Question: what strain along [100] under uniaxial stress gives Ni9Sn2Sb (I4/mmm) a volume per atom of 13.071 Å³, within 0.009 Å³? The runs below use PBE as implemented in VASP. Runs are available at -3, -1.5, 0, +1.5 and +3 % and at no other settings.

At -3 %, the result is 12.936 Å³.

Result so far: too low. It is known that stretching a crystal usually gives it more volume, which points to 0 %. That run gives 13.019 Å³.

Drawing a straight line through the last two results puts the target near +1.9 %. At +1.5 %, the nearest setting, I obtain 13.070 Å³.

It matches the target of 13.071 Å³ within the tolerance. Search complete.